### Finding the biaxial strain in its plane that gives PbI2 (single layer) a chosen film height

Using GPAW 26.7.0 with WC, runs at several values of the biaxial strain in its plane are made until the film height of PbI2 (single layer) is within 0.005 Å of 3.733 Å. Runs are available only at the following settings: -1, -0.5, 0, +0.5 and +1 %.

A first run at 0 % yields 3.721 Å. The value is below the target, and a single run cannot tell the direction. A second run at +1 % gives 3.668 Å. The last step went the wrong way, so the next run is at -1 %, on the other side. It gives 3.773 Å. The target sits between what -1 % and 0 % give, so the run at -0.5 % comes next and yields 3.747 Å. Here the search runs out of settings. The result for -0.5 % and the result for 0 % sit on either side of 3.733 Å, but neither is within the tolerance. Of the two, 0 % comes closest with 3.721 Å. Joining the two results with a straight line reaches 3.733 Å near -0.23 %.

All runs from this section are collected below, in the order in which they were made.

```
strain (%),height (Å)
0,3.721
1,3.668
-1,3.773
-0.5,3.747
```